Selection of a crystal from films with (11-20) faces for a set surface energy

A search was made among 13 films with (11-20) faces for a surface energy of 1.598 J/m², within 0.050 J/m², with each candidate calculated in turn using LDA in GPAW. Earlier calculations had already provided the mean nearest-neighbour distance for each candidate, as shown below.

| candidate | crystal structure | film | mean nearest-neighbour distance (Å) |
|---|---|---|---|
| Pb2TeSe(11-20) | R-3m | 8.8 Å | 2.874 |
| HfTaC2(11-20) | R-3m | 9.5 Å | 2.149 |
| CdHgTeS(11-20) | P3m1 | 6.5 Å | 2.519 |
| Si2Ge5C(11-20) | P3m1 | 9.4 Å | 2.195 |
| Ge2SnTe2Se(11-20) | P3m1 | 8.3 Å | 2.686 |
| GaBSbAs(11-20) | R3m | 7.6 Å | 2.170 |
| BeSnAs2(11-20) | R3m | 7.9 Å | 2.307 |
| AlP(11-20) | NiAs type | 8.9 Å | 2.414 |
| ZnCdPF(11-20) | P-6m2 | 8.1 Å | 2.275 |
| MgZnSe2(11-20) | R3m | 8.1 Å | 2.403 |
| Ga2GeTe(11-20) | R3m | 4.2 Å | 2.468 |
| Al2InSb3(11-20) | P3m1 | 4.4 Å | 2.623 |
| MgGeO3(11-20) | R-3 | 4.9 Å | 1.856 |

For films with (11-20) faces, previous results indicated that the mean nearest-neighbour distance and the surface energy mostly moved in opposite directions, those with a larger mean nearest-neighbour distance having a lower surface energy. This informed the selection. ZnCdPF(11-20) was calculated first, and its surface energy was found to be 0.394 J/m². To raise the result, a candidate with a smaller mean nearest-neighbour distance was selected, namely MgGeO3(11-20) (1.856 Å). It gave 1.613 J/m². With this result the search was complete, as the crystal met the target.